Target mean nearest-neighbour distance of ZnSe (wurtzite): scan in share of Se replaced by S

For ZnSe (wurtzite), the share of Se replaced by S is varied until the mean nearest-neighbour distance is within 0.0060 Å of 2.4830 Å. All runs use SevenNet-0 in SevenNet 0.13.0. Calculations are available only at 0, 25, 50, 75 and 100 %.

The search starts at 75 %, which gives 2.3760 Å. The result is too low. A second point at 25 % is needed to establish the direction. It gives 2.4277 Å.

Right direction, insufficient step. Next run at 0 %: 2.4872 Å. This value meets the target within the tolerance, and the search is finished after three runs. Interpolating between the calculated points gives about 1.8 % for exactly 2.4830 Å.